The mean nearest-neighbour distance of ZnO (zinc blende) was to be brought to 1.9556 Å, within 0.0005 Å, by choosing the strain along [111] under uniaxial stress. Each run used PBEsol+D3(BJ) in SIESTA 5.4.2. Runs were possible only at -4.5, -3, -1.5 and 0 %.

At -4.5 %, the first run gave 1.9513 Å.

The value so far was too low. Since stretching a crystal usually moves its atoms apart, the next run used -3 %, which gave 1.9555 Å.

That met the target of 1.9556 Å within the tolerance, which closed the search.